# Which of the crystals that contain silver has the wanted minimum direct gap

The question is which of 9 crystals that contain silver has a minimum direct gap of 2.89 eV, within 0.08 eV. The minimum direct gap is calculated for one candidate at a time with MS0 in VASP 6.6.1. The mean nearest-neighbour distance of each candidate is known from earlier calculations and is listed below.

```
candidate   structure  mean nearest-neighbour distance (Å)
Sc2AgAsSe2      I-4m2                               2.6154
AlAgS2       P6_3/mmc                               2.3661
Ag3PS4          I-42m                               2.2464
Al2AgAsSe2      I-4m2                               2.4708
AlAgSe2         I-42d                               2.4645
GaAgTe2         I-42d                               2.6696
AgPN2           I-42d                               1.8278
InCd2AgSe4      I-42m                               2.6290
AgGaS2          I-42d                               2.3575
```

For crystals that contain silver, earlier results suggest that a larger mean nearest-neighbour distance mostly goes with a smaller minimum direct gap, and the choice of candidates follows this. I start with Ag3PS4, which gives 1.82 eV. Since the value is too low, a smaller mean nearest-neighbour distance is needed. AgPN2 has 1.8278 Å and gives 2.88 eV. This is the crystal that was looked for, so the search ends here.